Target: a density of 6.05 g/cm³ for Ti4NbN5 (C2/m), within 0.02 g/cm³. The biaxial strain in the (010) plane is varied. Runs use r2SCAN in VASP. Runs are available only at -1, 0, +1 and +2 %.

The first run is at 0 %. It gives 6.02 g/cm³. The value is too low, and stretching a crystal usually lowers its density. So -1 % comes next. It gives 6.10 g/cm³. The search ends without a match. -1 % and 0 % are neighbours, and 6.05 g/cm³ falls between their results. Neither is close enough. Closest: 0 % at 6.02 g/cm³. Linear interpolation puts the target near -0.4 %.